The task is to determine the pressure that brings the lattice parameter b of Cd4Te2SeS (Pm) to 4.4780 Å ± 0.0040 Å, by calculations with PBE in ABINIT. The accessible settings are limited to 0, 0.5, 1, 1.5 and 2 GPa.

At 0 GPa, the starting point, the result is 4.4847 Å.

It is established that pressure usually shortens the lattice parameters. With the value so far too high, the search continues at 1 GPa. The result is 4.4495 Å.

The target is bracketed by the runs at 0 GPa and 1 GPa. The run at 0.5 GPa, which lies between them, gives 4.4662 Å.

The search ends without a match. Settings 0 GPa and 0.5 GPa are neighbours, and their results bracket the target of 4.4780 Å. Neither is within the tolerance. The nearest result is 4.4847 Å, from 0 GPa. Linear interpolation places the target at about 0.18 GPa.